Using PBE in GPAW, we searched for the biaxial strain in the (001) plane at which the maximum zone-centre phonon frequency without LO shift of GaB2As3 (Imm2) equalled 617.76 cm⁻¹ within 0.60 cm⁻¹. Runs could be carried out only at -0.5, 0, +0.5 and +1 %, so the search was restricted to these settings.

The first run, at 0 %, gave 626.64 cm⁻¹. Too high, but one run alone did not reveal which way to move. A run at +1 % followed and gave 618.07 cm⁻¹. This was within the tolerance of the target, and the search ended after two runs.